Goal: a uniaxial stress of 5.40 GPa for HfC (rock salt), within 1.00 GPa, by adjusting the strain along [001] under uniaxial stress. All runs use TPSS in VASP 6.6.1. Calculations can be run at -2, -1, +1 and +2 %, but not at values in between or beyond these.

My first run is at −2 % and gives −11.09 GPa. The value so far is too low. Since more stretching needs more tensile stress, I moved to −1 %, which gave −5.28 GPa. The straight line through the last two results crosses the target at about +0.8 %. At the nearest setting, +1 %, I get 4.77 GPa. That is within the tolerance, so the search stops here.